I search 12 crystals that contain scandium for an elastic constant C11 of 409 GPa, allowing 9 GPa. One candidate at a time, I compute the elastic constant C11 with PET-OMat-S in UPET. Here is the formation energy of each candidate as known from earlier calculations.

| candidate | formation energy (eV/atom) |
|---|---|
| ScTiInC (P-6m2) | -0.6328 |
| Y2ScAlIn4N8 (P3m1) | -0.6924 |
| YSc2AlN4 (I4/mmm) | -1.5771 |
| ScNbSn4 (I422) | -0.2004 |
| Sc3N2 (R-3m) | -1.5830 |
| ScAl2GaN4 (P-42m) | -1.1891 |
| Sc2AlN3 (I4/mmm) | -1.6255 |
| Sc4MnZnSe8 (F-43m) | -1.3721 |
| LaScIr4 (F-43m) | -0.6815 |
| ScIn2N3 (P3m1) | -0.5447 |
| Y3ScRh4 (Im-3m) | -0.8535 |
| ScNbPb4 (I422) | 0.0267 |

Earlier results for crystals that contain scandium show that those with a higher formation energy mostly have a lower elastic constant C11. I use this to choose the next candidate.

1. My first choice is Y2ScAlIn4N8, which gives 188 GPa.
2. The value is too low, so the next candidate is Sc2AlN3, with a lower formation energy of -1.6255 eV/atom. It yields 410 GPa.

With this I have found the crystal for the target of 409 GPa after two runs.